The question here is at which pressure the Debye temperature of CsCl (CsCl type) reaches 223.8 K, to within 3.0 K. We answer it with PBEsol calculations in VASP 6.6.1. Keep in mind that the search is limited to the settings 0, 1.5, 3, 4.5 and 6 GPa, because runs can only be carried out at these.

A first run at 3 GPa returns 208.6 K. That is lower than we want. One run alone does not show which way the setting should change, so a second run follows at 1.5 GPa, giving 190.2 K. A linear estimate from the last two runs puts the target at roughly 4.2 GPa. The nearest setting available is 4.5 GPa, and the run there yields 223.2 K. The value is within the tolerance, which completes the search after three runs.